## Crystals that contain thallium: selection by elastic constant C44

Among 14 crystals that contain thallium, one is sought whose elastic constant C44 equals 26 GPa within 2 GPa. Each candidate is calculated in turn with PBE in CP2K 2026.2.

Earlier calculations give the mean nearest-neighbour distance of each candidate, as listed in the following table.

```
candidate         structure  mean nearest-neighbour distance (Å)
KTlBr2                P-3m1                               3.3670
GaTlAsP                 R3m                               2.4838
Sc3TlN                Pm-3m                               2.4223
KTlCl2                P-3m1                               3.2161
Tl3BrCl2              P-6m2                               3.2947
TlPbI3     cubic perovskite                               3.4533
AlTlSeS              P4/mmm                               2.8183
CsTlBrCl               P4mm                               3.2303
KTlI2                 P-3m1                               3.5885
Tl2ICl               P4/mmm                               3.4429
MgTlH3     cubic perovskite                               2.2031
TlCl              rock salt                               3.2716
Ti3TlN                Pm-3m                               2.2837
Tl3I2Br               P-6m2                               3.4942
```

Among crystals that contain thallium, a larger mean nearest-neighbour distance has mostly gone with a lower elastic constant C44 in earlier results, and the search makes use of this.

The first candidate is CsTlBrCl, whose elastic constant C44 comes out as 2 GPa. The value falls short of the target. The next choice is AlTlSeS, which has a smaller mean nearest-neighbour distance of 2.8183 Å, and the calculation gives 18 GPa. Drawing a straight line through the two most recent results points to a mean nearest-neighbour distance near 2.6123 Å. Among the crystals left, GaTlAsP, at 2.4838 Å, is nearest, and its result is 27 GPa. That result is within the tolerance, so this is the crystal that was sought.